Runs with PBE in VASP search for the share of Zn replaced by Cd that brings the lattice parameter c of Zn2SeS (R3m) to 7.4177 Å, within 0.0300 Å. Runs are possible only at 0, 25, 50, 75 and 100 %.

The first run, at 0 %, gives 6.8514 Å. Run one took an extreme setting and fell short. Settings on one side are all that is left. Trying 25 % gives 7.0288 Å. The last two results, joined by a straight line, point to about 80 %. At 75 %, the closest setting, the value is 7.3232 Å. From the last two runs, a linear estimate gives roughly 91 %. 100 % is the nearest setting on offer, and it yields 7.4370 Å. Here the search ends, since the result is within the tolerance.

Listed here in chronological order are all the runs just described.

\begin{tabular}{lr}
\hline
share replaced (\%) & c (Å) \\
\hline
0 & 6.8514 \\
25 & 7.0288 \\
75 & 7.3232 \\
100 & 7.4370 \\
\hline
\end{tabular}